**A crystal with a chosen formation energy among crystals that contain lithium**

To find, among 17 crystals that contain lithium, the one with a formation energy of -1.46 eV/atom, within 0.10 eV/atom, I calculated the candidates one by one using MACE-MPA-0 in MACE 0.3.16.

The following table gives the volume per atom of all the candidates, as found in earlier calculations.

| candidate | volume per atom (Å³) |
|---|---|
| Li2GaInO4 (P-6m2) | 12.6 |
| KLiTi4O8 (F-43m) | 12.1 |
| LiInTe2 (I-42d) | 33.4 |
| Li5TaSe5 (C2/m) | 21.3 |
| Li6MgCl8 (Fm-3m) | 18.7 |
| NaLiTaNbO6 (C2) | 13.5 |
| Li2LaCd (Heusler) | 23.5 |
| CsLi2CuO2 (I4/mmm) | 14.5 |
| Li2MnCoP2 (P-4m2) | 13.4 |
| KLiO (P6_3/mmc) | 14.2 |
| LiAg3O2 (Ibam) | 14.6 |
| LiZnSn2 (P-3m1) | 22.1 |
| Li2InCd (F-43m) | 19.2 |
| LiNi3Cu3Ge (Amm2) | 11.7 |
| LiIn2Sn (Heusler) | 25.6 |
| RbLiTe2 (P6_3/mmc) | 39.3 |
| LiIn7 (P-6m2) | 25.9 |

The choice was guided by earlier results for crystals that contain lithium, where those with a larger volume per atom mostly also have a higher formation energy.

I started with LiIn2Sn, whose formation energy came out at -0.09 eV/atom.

Since the result was above the target, I moved to NaLiTaNbO6, with a smaller volume per atom of 13.5 Å³, and got -2.68 eV/atom.

The last two results, joined by a straight line, point to a volume per atom of about 19.2 Å³. Among the remaining crystals Li2InCd is closest, with 19.2 Å³, and it gave -0.30 eV/atom.

From a straight line through the last two results I estimated a volume per atom of about 16.4 Å³, and LiAg3O2, at 14.6 Å³, was the closest one still untried. Its result was -0.66 eV/atom.

That is too high, so next I took a crystal with a smaller volume per atom: KLiO, whose volume per atom is 14.2 Å³. It gave -1.44 eV/atom.

That makes this crystal the one being looked for, and the search stops here.